**Setting the density of TiCoSb (half-Heusler) through the pressure**

Using r2SCAN in the unnamed plane-wave code, I looked for the pressure that brings the density of TiCoSb (half-Heusler) to 7.816 g/cm³, to within 0.020 g/cm³. I should say that runs are possible at 0, 2, 4 and 6 GPa and at nothing in between.

I started at 0 GPa, which gave 7.572 g/cm³. The value so far is too low. Since pressure raises the density, the next setting belongs on the side that corrects this, so I tried 2 GPa, which gives 7.668 g/cm³. Going by a straight line through the last two points, the target should be reached near 5.1 GPa. The nearest available setting, 6 GPa, gave 7.849 g/cm³. The results at 2 GPa and 6 GPa bracket the target, so the next run was at 4 GPa. It gave 7.761 g/cm³. The two neighbouring settings 4 GPa and 6 GPa give results on either side of 7.816 g/cm³, and neither is within the tolerance. The better of them is 6 GPa, with 7.849 g/cm³. A straight line between the two results meets the target at about 5.2 GPa, which falls between the available settings.